Searching crystals that contain indium for a wanted transverse speed of sound

Among 9 crystals that contain indium, which one reaches a transverse speed of sound of 1.848 km/s, within 0.020 km/s? We calculate the transverse speed of sound with PET-OMAD-S in UPET, candidate by candidate.

We already know the mean atomic mass of every candidate. It is listed below:

```
candidate     structure  mean atomic mass (u)
Al2InSb3          I-4m2                 89.01
AlIn2Ni3          P-3m1                 72.12
AlGaIn2SbAs3         Cm                 84.11
AlGaInAs3            Cm                 72.72
In2Te5             I4/m                123.95
BaHfInSi2          Cmmm                 97.36
In5Sb3As2         I-4m2                108.92
Al2InBi2As           Cm                110.28
AlIn4Sb5            R3m                109.51
```

Among crystals that contain indium, a higher mean atomic mass mostly goes with a lower transverse speed of sound. Earlier results show this. It guides which candidate to try next.

1. Starting with AlIn4Sb5, we obtain 1.994 km/s.
2. Above the target, so we move to a higher mean atomic mass. In2Te5 (123.95 u) yields 1.602 km/s.
3. Drawing a straight line through the last two results gives about 114.89 u for the mean atomic mass. Of those left, Al2InBi2As (110.28 u) is nearest: 1.835 km/s.

The target is met by Al2InBi2As, at 1.835 km/s. This took three runs.